# A search over pressure for a chosen density of TiWO5 (I4mm)

For TiWO5 (I4mm), the question was at which pressure its density would equal 4.599 g/cm³, to within 0.030 g/cm³. Runs with LDA in VASP 6.6.1 were made to answer it. Runs were possible at 0, 4, 8, 12 and 16 GPa and at no intermediate or further settings.

The search began at 0 GPa, which gave 4.328 g/cm³.
The result up to this point had been too low. As pressure raises the density, 4 GPa lay on the side that should correct this, and it gave 4.451 g/cm³.
A linear estimate from the last two runs put the target at about 8.8 GPa, so the next run was made at the nearest available setting, 8 GPa. It gave 4.580 g/cm³.
That value was close enough to 4.599 g/cm³, and no further runs were made. In total the search took three runs.